**Finding the pressure that gives AlP (zinc blende) the wanted minimum direct gap**

Task: find the pressure at which the minimum direct gap of AlP (zinc blende) reaches 4.095 eV, within 0.002 eV. We answer this with r2SCAN calculations in VASP 6.6.1. Only the settings 0, 1.5, 3 and 6 GPa can be used for the runs.

First we calculate at 6 GPa. This gives 4.099 eV. The first run used the setting at one end of the range, and its value is too high. Only settings on one side are left. The next run uses 3 GPa. It gives 4.095 eV. This is within the tolerance, so the search ends.